### Search over pressure for the wanted lattice parameter a of MgGeO3 (R-3)

For MgGeO3 (R-3), we are looking for the pressure that gives a lattice parameter a of 4.938 Å within 0.002 Å. Each run is a rigid-ion Morse calculation in LAMMPS. We can carry out the calculations at 0, 1.5, 3 and 6 GPa, and at no other settings.

Starting from 0 GPa, we get 4.959 Å. So far the result is too high. Since pressure usually shortens the lattice parameters, we moved to 1.5 GPa next, and that gave 4.948 Å. Drawing a straight line through the last two results puts the target near 2.9 GPa. We ran the closest available setting, 3 GPa, and got 4.938 Å. We are now within the tolerance of the target, so no further runs are needed. In total the search took three runs.